This workflow searches 13 crystals that contain gallium for one whose shear modulus equals 19.08 GPa to within 3.00 GPa, calculating candidates one after another with MACE-MPA-0 in MACE. Earlier calculations already provide the mean nearest-neighbour distance for every candidate, and these values are collected in the following table.

\begin{tabular}{lr}
\hline
candidate & mean nearest-neighbour distance (Å) \\
\hline
Ga6BiSbAs4 (P-4m2) & 2.542 \\
SrGa2Pd2 (I4/mmm) & 2.719 \\
LiGaS2 (I-42d) & 2.345 \\
GaNi2Bi (Pmn2\_1) & 2.524 \\
Mn2GaTlNi4 (R-3m) & 2.480 \\
AlGa5SbAs5 (P3m1) & 2.498 \\
Al3Ga4As6P (I-4m2) & 2.459 \\
Al3Ga2In6BSb12 (P1) & 2.649 \\
Sc3Ga2InN6 (Cm) & 2.187 \\
ScAlGaN3 (Imm2) & 2.082 \\
GaCuSn2O6 (R3) & 2.031 \\
GaInP2 (P-4m2) & 2.475 \\
GaAuSe2 (P3m1) & 2.494 \\
\hline
\end{tabular}

Earlier results for crystals that contain gallium indicate that a larger mean nearest-neighbour distance mostly goes with a lower shear modulus, and the workflow uses this to choose among the candidates. The search starts with AlGa5SbAs5, and the calculation gives 29.76 GPa. This is too high, so the next candidate should have a larger mean nearest-neighbour distance. The choice is Ga6BiSbAs4, whose mean nearest-neighbour distance is 2.542 Å, and it gives 24.61 GPa. A straight line through the last two results puts the target at a mean nearest-neighbour distance of about 2.589 Å. Of the remaining candidates, Al3Ga2In6BSb12 comes closest with 2.649 Å, and it gives 19.63 GPa. This crystal satisfies the target within the tolerance, which ends the search after three runs.